To find which of 14 crystals of space group P-3m1 reaches a band gap of 0.631 eV within 0.050 eV, the band gap is calculated for one candidate after another with vdW-DF in SIESTA. All calculations start from structures previously relaxed with PBE+D3(BJ). Known values of mean atomic mass for the candidates:

\begin{tabular}{lr}
\hline
candidate & mean atomic mass (u) \\
\hline
TaMoSe4 & 99 \\
CaB2I8 & 98 \\
Al2SeS & 41 \\
Ga2SeS & 63 \\
ZnB2I8 & 100 \\
Zr2Hf3S10 & 69 \\
CdB2I8 & 104 \\
TiSn2S6 & 53 \\
In2SeS & 85 \\
TaSnSe4 & 103 \\
TaWSe4 & 113 \\
WMoSe4 & 99 \\
MoSnSe4 & 88 \\
HfPt2Se6 & 116 \\
\hline
\end{tabular}

Among crystals of space group P-3m1, a higher mean atomic mass mostly goes with a smaller band gap, according to earlier results. The search uses this.

First calculated: TaSnSe4, at 0.000 eV. The result falls short of the target. Next is a crystal with a lower mean atomic mass, Zr2Hf3S10 (69 u), which gives 0.759 eV. The value is above the target, so In2SeS comes next. Its mean atomic mass, 85 u, is higher, and its result is 0.626 eV. This crystal meets the criterion, so no further candidates are checked.